The aim is to find the strain along the line at right angles to a shortest lattice vector under uniaxial stress at which the electron affinity of ZrSn3S8 (single layer) reaches 5.852 eV, within 0.006 eV. Calculations with r2SCAN in VASP are used to answer this. Before these calculations, all structures were relaxed with PBE. Runs can be performed at -1.5, -0.75, 0, +0.75 and +1.5 %, and at no settings in between.

A first calculation at 0 % returns 5.889 eV.

The value is above the target. Since one run alone does not indicate the direction, a second calculation follows at +1.5 %, yielding 5.945 eV.

A linear estimate from the last two results places the target near −0.99 %, so the next run is at −0.75 %, the closest available setting. It yields 5.856 eV.

The value is close enough to the target, and the search ends after three runs.